# Identification of a crystal with a specified band gap among crystals that contain indium

The aim is to identify which of 13 crystals that contain indium has a band gap of 1.8 eV, within 0.1 eV. The band gap is calculated for one candidate at a time with PBE in Quantum ESPRESSO. The mean atomic mass of each candidate is already known and is listed below.

| candidate | structure | mean atomic mass (u) |
|---|---|---|
| AlIn5P6 | Pm | 65.6 |
| In2Au2Bi | P3m1 | 166.5 |
| AlInAs2N4 | P-4m2 | 43.5 |
| In2Cd3GeO8 | Cm | 54.8 |
| In6Sb5As | P-4m2 | 114.4 |
| In3Au5Se4 | C2/m | 137.1 |
| GaInCdSe4 | I-4 | 87.5 |
| Ga2InP3 | R3 | 57.9 |
| LiIn2Cu3 | P-3m1 | 71.2 |
| In4As3P | Cm | 89.4 |
| ScAlInN3 | C2/m | 38.1 |
| Sc2AlGaIn2N6 | Pm | 41.7 |
| Al3InP4 | P-43m | 40.0 |

The choice of candidates is guided by earlier results for crystals that contain indium, in which a higher mean atomic mass mostly goes with a smaller band gap.

LiIn2Cu3 was calculated first and yielded 0.0 eV. Being below the target, the result points to a lower mean atomic mass. For ScAlInN3 (mean atomic mass 38.1 u), the calculation gave 2.3 eV. A straight line through the last two results put the target at a mean atomic mass of about 45.3 u. Of the remaining candidates, AlInAs2N4 came nearest (43.5 u) and gave 0.0 eV. As the last result is too low, Al3InP4, with a lower mean atomic mass (40.0 u), was calculated next and gave 1.8 eV. The value falls within the tolerance, so the search was stopped at this crystal.